The task is to find the share of Cu replaced by Cd at which Cu7Pd (Pmmm) has a distance to the site's neighbours of 2.6911 Å, within 0.0070 Å, using LDA calculations in VASP 6.6.1. Runs are possible at 0, 3.57, 7.14 and 14.29 %, and at no other settings.

The first run, at 0 %, gives 2.5446 Å. With the first run at a limit of the range and its value too low, the remaining candidates all lie on one side. Trying 3.57 % next gives 2.6307 Å. By a linear estimate from the last two runs, the target lies near 6.1 %. The run at 7.14 %, the nearest setting available, gives 2.6341 Å. The last step went the right way but not far enough, so the next run goes further, to 14.29 %. It gives 2.6866 Å. This lands close enough to the target of 2.6911 Å, and the search stops there.

Laid out in order, the runs described above look like this.

| share replaced (%) | mean distance to neighbours (Å) |
|---|---|
| 0 | 2.5446 |
| 3.57 | 2.6307 |
| 7.14 | 2.6341 |
| 14.29 | 2.6866 |